Here the task is to pick, out of 9 crystals that contain nickel, one whose maximum atomic spin moment is 3.2 μB, within 0.1 μB. Each candidate is run separately with rSCAN in GPAW 26.7.0. The crystal structures had been relaxed with PBE before these calculations. For each candidate, the density of states near the Fermi level is available from earlier calculations:

| candidate | DOS within 0.2 eV of the Fermi level (states/eV per atom) |
|---|---|
| FeCoNi2B4 (Pmm2) | 0.336 |
| Ni3Pt (Cu3Au type) | 1.265 |
| Co3Ni2Cu (P-3m1) | 0.875 |
| FeNiPtRe (Pmmm) | 1.004 |
| MnFeNiPt (Pmmm) | 0.528 |
| GaNi3 (Cu3Au type) | 0.596 |
| MnNi3 (Cu3Au type) | 0.488 |
| NiPt (P4/mmm) | 1.079 |
| FeNi3 (Cu3Au type) | 0.591 |

Going by earlier results for crystals that contain nickel, those with a higher density of states near the Fermi level mostly have a smaller maximum atomic spin moment. This guides which one to try.

1. I began with FeNiPtRe and got a maximum atomic spin moment of 2.8 μB.
2. Too low. Moving to a lower density of states near the Fermi level, the next candidate is Co3Ni2Cu at 0.875 states/eV per atom, giving 2.0 μB.
3. Against expectation, Co3Ni2Cu lands further from the target, which shows that density of states near the Fermi level isn't the only factor. Since the result is below the target, I picked FeNi3, with a lower density of states near the Fermi level of 0.591 states/eV per atom, and got 3.2 μB.

With that, the search is over, since this crystal meets the target within tolerance.